Band gap of Sr2ZrO4 (I4/mmm) as a function of biaxial strain in the (001) plane

The task is to find the biaxial strain in the (001) plane at which the band gap of Sr2ZrO4 (I4/mmm) reaches 5.63 eV, within 0.03 eV. HSE06@PBE calculations in GPAW 26.7.0 provide the answer. A prior r2SCAN relaxation fixes the structures used here. The available runs cover -4.5, -3, -1.5 and 0 % and no settings in between.

Starting at 0 %, the result is 5.13 eV.

The search opens at the extreme end of the range, and the result there is too low. That leaves settings on one side only. We run -3 % next and obtain 5.46 eV.

The straight line through the two latest runs hits the target at about -4.5 %. We take -4.5 %, the nearest setting, and obtain 5.64 eV.

That result meets the tolerance, and the search ends after three runs.